**Screening crystals of space group I4/mmm for a target density**

The target is a density of 3.625 g/cm³ ± 0.200 g/cm³. Among 11 crystals of space group I4/mmm, candidates are calculated one by one using rev-vdW-DF2 (Quantum ESPRESSO).

For guidance, the already known mean atomic mass of the candidates is tabulated below.

```
candidate  mean atomic mass (u)
LiI                        66.9
AuCl                      116.2
NiPb2N2                   100.2
LiBr                       43.4
GePb3Se4                  126.3
HgBr                      140.2
SnSe                       98.8
HgI                       163.7
WGe2                      109.7
Sn                        118.7
InSe                       96.9
```

For crystals of space group I4/mmm, a higher density is mostly found together with a higher mean atomic mass, according to earlier results. Candidates are chosen accordingly.

The first candidate, HgBr, gives a density of 7.566 g/cm³.

The next candidate, InSe, has a lower mean atomic mass of 96.9 u, chosen because the last result was too high. Its result is 6.392 g/cm³.

This is above the target, so the next candidate has a lower mean atomic mass: LiI, with a mean atomic mass of 66.9 u. It gives 3.503 g/cm³.

The crystal therefore matches the target of 3.625 g/cm³ within tolerance, after three runs.